The task is to find the strain along [0001] under uniaxial stress at which TaNb3N4 (P-6m2) has a volume per atom of 10.718 Å³, within 0.009 Å³. I use PET-OMAD-S calculations in UPET for it. Keep in mind that the setup allows -1.5, -0.75, 0, +0.75 and +1.5 % and nothing else.

My first run is at 0 %. It gives 10.665 Å³.

So far the value comes out too low. I choose +0.75 % next because stretching a crystal usually gives it more volume, and it gives 10.714 Å³.

This meets the target 10.718 Å³ within the tolerance, so no further runs are needed.